## Control of the minimum direct gap of SrMg2N2 (P-3m1) through the biaxial strain in the (0001) plane

At what biaxial strain in the (0001) plane does the minimum direct gap of SrMg2N2 (P-3m1) come to 2.958 eV, within 0.010 eV? Calculations with HSE06+D3(BJ) in VASP 6.6.1 provide the answer. The geometry of each crystal comes from a prior relaxation with PBEsol. I could run the calculations only at the following settings: -0.8, 0, +0.8 and +1.6 %.

At +0.8 %, the first calculation yielded 2.897 eV.
The result lay below the target, and with only one run the direction was unclear. A run at +1.6 % gave 2.826 eV.
From a straight line through the previous two runs, I estimated about +0.11 %. The nearest setting available was 0 %, where the value came out as 2.962 eV.
This falls within the tolerance, and the search was complete.